### Choice of a crystal with a prescribed maximum gap near the Fermi level from gallium-doped crystals

This section looks among 11 gallium-doped crystals for one whose maximum gap near the Fermi level lies within 0.06 eV of 1.58 eV. Each candidate was calculated in turn with r2SCAN in the unnamed plane-wave code.

The table below lists the distance to the site's neighbours of each candidate, taken from earlier calculations.

```
candidate   crystal structure                      defect  mean distance to neighbours (Å)
TiNiO3                    R-3  Ga-doped, cell of 40 atoms                            2.006
Sc2GeTe4                I-4m2  Ga-doped, cell of 35 atoms                            2.982
CdAg2GeTe4              I-42m  Ga-doped, cell of 32 atoms                            2.634
SnSiO4                   Cmmm  Ga-doped, cell of 24 atoms                            1.974
CdS                  wurtzite  Ga-doped, cell of 36 atoms                            2.378
Cs2PtI6                 Fm-3m  Ga-doped, cell of 36 atoms                            2.809
CdSnP2                  I-42d  Ga-doped, cell of 40 atoms                            2.378
Ag2SO3                 P2_1/c  Ga-doped, cell of 48 atoms                            1.788
ScIn3S6                    R3  Ga-doped, cell of 40 atoms                            2.533
SiGe3                   P-4m2  Ga-doped, cell of 64 atoms                            2.429
Mg3Zn5O8                   Cm  Ga-doped, cell of 32 atoms                            1.884
```

In earlier results for gallium-doped crystals, those with a larger distance to the site's neighbours mostly had a smaller maximum gap near the Fermi level. I relied on this when choosing the next candidate. A first calculation for Ga-doped TiNiO3 gave 2.01 eV. As the result was above the target, the next candidate needed a larger distance to the site's neighbours. Ga-doped CdS, with 2.378 Å, gave 1.54 eV. The calculation for Ga-doped CdS gave 1.54 eV, which meets the target of 1.58 eV.